We look for the biaxial strain in the (0001) plane at which NbMoS4 (P-3m1) has a density of 4.65 g/cm³ (to within 0.01 g/cm³), using r2SCAN+D3(BJ) in VASP 6.6.1. Runs can be performed at -1.6, -0.8, 0, +0.8 and +1.6 %, but not at any intermediate setting.

We start at 0 %, which gives 4.71 g/cm³.

The result so far is too high. Since stretching a crystal usually lowers its density, we move to +1.6 %, which gives 4.59 g/cm³.

A straight line through the last two runs reaches the target at about +0.80 %. The nearest available setting, +0.8 %, gives 4.65 g/cm³.

The result falls within the tolerance, and no further runs are needed.